At which pressure does the minimum direct gap of MgS (P6_3mc) come to 4.62 eV, within 0.02 eV? Calculations with HSE06@PBE in GPAW 26.7.0 are used to answer this. Relaxation of the crystal structures had been done beforehand with PBEsol. The available settings were limited to 0, 1.5, 3, 4.5 and 6 GPa.

Starting at 0 GPa, the calculation gives 4.49 eV. A value below the target came from the very first run, which used an extreme setting. Only the settings on the opposite side are left, and 1.5 GPa is tried next, giving 4.62 eV. The run at 1.5 GPa gives 4.62 eV, which meets the target of 4.62 eV, after two runs in all.